The aim is to find the thickness of a film with (10-10) faces at which CdO (wurtzite) has an ionisation energy of 5.704 eV, to within 0.010 eV. Each run uses PBEsol in VASP. The accessible settings are limited to 6.3, 9.4, 12.6 and 15.7 Å.

Starting at 15.7 Å, the calculation returns 5.666 eV. A value too low at the extreme setting leaves settings on one side only. Of these, 12.6 Å comes next. Its result is 5.673 eV. The last step went the right way but not far enough. The next run, at 9.4 Å, gives 5.704 eV. The search ends here, after three runs. The result is within the tolerance.